The question is at which strain along [001] under uniaxial stress the band gap of CdTe (zinc blende) reaches 0.657 eV, within 0.005 eV. Calculations with AM05 in VASP answer it. Calculations are available only at 0, +1.2, +2.4 and +3.6 %, so the answer must be chosen from these settings.

At 0 %, the starting point, the result is 0.686 eV. The value from the first run, made at a limiting setting, exceeds the target. The search therefore continues on the only side left, where +1.2 % gives 0.659 eV. The target of 0.657 eV is thereby reached within the tolerance, after two runs in total.